PBE calculations in GPAW are used to find, among 15 films that contain titanium, one with a density of states near the Fermi level of 1.09 states/eV per atom. A result within 0.03 states/eV per atom counts as a match. Candidates are calculated one by one. The table lists the mean nearest-neighbour distance of each candidate, taken from earlier calculations.

<table>
<tr><th>candidate</th><th>crystal structure</th><th>film</th><th>mean nearest-neighbour distance (Å)</th></tr>
<tr><td>TiAlAs(010)</td><td>Fdd2</td><td>6.7 Å</td><td>2.62</td></tr>
<tr><td>TiSi(100)</td><td>Pnma</td><td>9.8 Å</td><td>2.47</td></tr>
<tr><td>TiTa4WC6(010)</td><td>C2/m</td><td>14.1 Å</td><td>2.16</td></tr>
<tr><td>TiCrS2(10-10)</td><td>P-3m1</td><td>8.8 Å</td><td>2.40</td></tr>
<tr><td>TiCoSi(100)</td><td>Pnma</td><td>9.2 Å</td><td>2.35</td></tr>
<tr><td>TiSi2(001)</td><td>Cmcm</td><td>5.4 Å</td><td>2.49</td></tr>
<tr><td>TiGa6W(010)</td><td>C2/m</td><td>7.6 Å</td><td>2.64</td></tr>
<tr><td>TiPt(100)</td><td>Pmma</td><td>6.9 Å</td><td>2.69</td></tr>
<tr><td>TiVSi4(010)</td><td>P2/c</td><td>16.9 Å</td><td>2.51</td></tr>
<tr><td>TiW5(010)</td><td>Cmmm</td><td>6.7 Å</td><td>2.72</td></tr>
<tr><td>Ti2NbCu3(11-20)</td><td>–</td><td>8 Å, Nb at the surface</td><td>2.53</td></tr>
<tr><td>TiPdSi2(010)</td><td>P2_1/m</td><td>3.5 Å</td><td>2.46</td></tr>
<tr><td>Ti2Al5Ni7(110)</td><td>–</td><td>14 Å, Ti at the surface</td><td>2.49</td></tr>
<tr><td>Ti2Ag(001)</td><td>–</td><td>12 Å, Ag at the surface</td><td>2.88</td></tr>
<tr><td>TiNbGe2(010)</td><td>Cmmm</td><td>7.2 Å</td><td>2.64</td></tr>
</table>

Within films that contain titanium, the density of states near the Fermi level is mostly higher where the mean nearest-neighbour distance is larger. Earlier results show this trend. It guides which candidate comes next.

1. The first run is for TiPt(100). Its density of states near the Fermi level is 1.25 states/eV per atom.
2. Too high. Ti2NbCu3(11-20) is chosen next for its smaller mean nearest-neighbour distance of 2.53 Å. The result is 1.08 states/eV per atom.

The crystal meets the target. No further candidates are needed.